### Finding the right biaxial strain in the (0001) plane for a chosen minimum optical phonon frequency in WN (WC type)

For WN (WC type), the aim is a minimum optical phonon frequency of 446 cm⁻¹, within 2 cm⁻¹. The question is what biaxial strain in the (0001) plane gets there, and PBE calculations in CP2K 2026.2 answer it. Not every setting is open to calculation. Runs can be carried out at 0, +1, +2 and +3 % only.

The first run, at 0 %, gives 451 cm⁻¹. With the first run at a limit of the range and its value too high, the remaining candidates all lie on one side. Trying +2 % next gives 425 cm⁻¹. The target lies between the results at 0 % and +2 %, so the next run is at +1 %, between the two. It gives 440 cm⁻¹. Neither 0 % nor +1 % lands within the tolerance, although these neighbouring settings give results on either side of 446 cm⁻¹. The nearer one is 0 %, with 451 cm⁻¹. Interpolating in a straight line, the target would be reached at about +0.5 %.